Target Young's modulus in crystals of space group P3m1

Among 15 crystals of space group P3m1, one with a Young's modulus of 108.7 GPa, within 5.0 GPa, is sought. The Young's modulus is obtained with SevenNet-l3i5+D3(BJ) in SevenNet, one candidate per run. Earlier calculations give the volume per atom for every candidate, as shown in the following table.

| candidate | volume per atom (Å³) |
|---|---|
| GaInP2 | 22.778 |
| Sn4SeS7 | 23.367 |
| GaAlP2 | 20.198 |
| HfSn3Se6S2 | 24.883 |
| GaInAs2 | 25.750 |
| AlIn3N4 | 14.393 |
| AlIn3As4 | 27.075 |
| Ca2I3Br | 37.352 |
| W2Mo2SeS7 | 17.714 |
| Ga3InTe4 | 30.985 |
| GaInN2 | 13.588 |
| AlIn3P4 | 24.200 |
| GaIn3Te2Se2 | 31.405 |
| GaInSb2 | 31.678 |
| TiSnSe3S | 22.552 |

The candidates are crystals of space group P3m1. For such crystals of space group P3m1, earlier results link a larger volume per atom with a lower Young's modulus in most cases. The choice relies on this link. For the first candidate, GaInP2, the Young's modulus comes out as 83.2 GPa. The result is too low, so the next candidate has a smaller volume per atom: GaAlP2, at 20.198 Å³. It gives 105.4 GPa. With this result the target of 108.7 GPa is met, and the search stops after two runs.